Question: at which biaxial strain in the (100) plane does the in-plane stress of NiAg5Sn2 (Pmmn) reach 1.07 GPa, within 0.20 GPa? Calculations with PBEsol in VASP answer it. Runs are available only at -1.6, -0.8, +0.8 and +1.6 %.

Run 1 at +1.6 % gives 1.94 GPa. The value so far is too high. Since more stretching needs more tensile stress, the next setting is -0.8 %. It gives -1.21 GPa. A straight line through the two latest runs meets the target at about +0.94 %. At +0.8 %, the nearest setting, the run gives 1.03 GPa. This is within the tolerance. The search ends.